# Finding the biaxial strain in the (0001) plane that gives GaIn3Se2S2 (P3m1) a desired minimum direct gap

To find out which biaxial strain in the (0001) plane gives GaIn3Se2S2 (P3m1) a minimum direct gap of 0.357 eV, within 0.008 eV, we carry out a series of PBE+D3(BJ) calculations in VASP 6.6.1. Calculations are available only at the following settings: -1.5, 0, +1.5 and +3 %.

The search opens with a run at 0 %, which gives 0.528 eV. Since the result is too high and one point says nothing about the trend, we add a run at +3 %. It gives 0.353 eV. That is close enough to the target of 0.357 eV, and the search stops. If exactly 0.357 eV is wanted, interpolation between the runs suggests about +2.93 %.